This section determines the biaxial strain in the (0001) plane for which ScAuO2 (P6_3/mmc) attains a density of 8.511 g/cm³, to within 0.010 g/cm³, using PBEsol calculations in Quantum ESPRESSO 7.5. The calculations are possible at the settings -1, -0.5, 0, +0.5 and +1 % and at no others.

As a starting point, a run at +0.5 % yields 8.333 g/cm³.

Stretching a crystal usually lowers its density, as is known from physics. With the current value too low, this fixes the side on which the next setting lies, and -0.5 % was therefore run. Its result was 8.449 g/cm³.

Drawing a straight line through the last two runs places the target near -1.03 %. The closest setting that can be used is -1 %, and there the result is 8.509 g/cm³.

With 8.509 g/cm³ at -1 %, the target of 8.511 g/cm³ is met, after three runs in total.